# Tuning the volume per atom of Ta2NbSi6 (C222) by biaxial strain in the (001) plane

The aim was to find the biaxial strain in the (001) plane at which Ta2NbSi6 (C222) attained a volume per atom of 14.521 Å³ within 0.030 Å³. Calculations were performed with PET-OMAD-S in UPET 0.3.1. Only the settings 0, +0.8, +1.6 and +2.4 % were available for the calculations.

At 0 %, the initial run resulted in 14.339 Å³.
The next step followed from the fact that stretching a crystal usually gives it more volume. Given that the value so far was too low, +0.8 % was evaluated and produced 14.509 Å³.
The target of 14.521 Å³ was thus met within the tolerance, and no further runs were made.